Search among crystals that contain indium for a wanted longitudinal speed of sound

Among 10 crystals that contain indium, we looked for a crystal with a longitudinal speed of sound of 8.370 km/s, within 0.100 km/s. Each candidate was calculated separately with PET-MAD-S 1.6 in UPET. Before the search, the mean atomic mass of every candidate was already known. The values are listed here.

| candidate | mean atomic mass (u) |
|---|---|
| InWO3 (cubic perovskite) | 69.33 |
| GaIn3Sb3P (R3m) | 101.30 |
| CuInS2 (Pmn2_1) | 60.62 |
| YScInN3 (C2/m) | 48.45 |
| Al2GaIn3Sb3As3 (Cm) | 88.18 |
| InTlAg2S4 (I-4) | 82.90 |
| NbInSi2O8 (I-4m2) | 32.66 |
| Ga2InSb3As2P4 (P1) | 74.44 |
| Y4Sc3InN8 (P2/m) | 44.84 |
| In4SbAsP2 (Cm) | 89.74 |

Among crystals that contain indium, earlier results indicated that the longitudinal speed of sound was mostly lower where the mean atomic mass was higher. The search was guided by this.

GaIn3Sb3P was taken first, and its longitudinal speed of sound came out at 3.824 km/s. The value fell short of the target, so the search turned to a crystal with a lower mean atomic mass, Y4Sc3InN8 at 44.84 u. The result was 7.561 km/s. That was too low, so a crystal with a lower mean atomic mass came next: NbInSi2O8, whose mean atomic mass was 32.66 u. It gave 8.328 km/s. This crystal met the requirement, and no further candidates were checked.